**Tuning the maximum zone-centre vibration frequency of BP (wurtzite) by varying the share of P replaced by As**

The task is to find the share of P replaced by As at which BP (wurtzite) has a maximum zone-centre vibration frequency of 743.9 cm⁻¹, within 5.0 cm⁻¹. For this, calculations are made with r2SCAN in the unnamed plane-wave code. Runs are restricted to a fixed set of settings, namely 0, 25, 50, 75 and 100 %.

To begin with, a calculation is made at 0 %. It gives 815.4 cm⁻¹.

The search was started at an extreme setting, and the result came out too high. Only one direction is left open. With 50 %, the next run yields 772.6 cm⁻¹.

If a straight line is drawn through the last two results, the target is reached at about 84 %. The run is made at the nearest available setting, 75 %, and gives 745.1 cm⁻¹.

The result is close enough to the target, 743.9 cm⁻¹, and no further runs are needed. In total, three runs were made.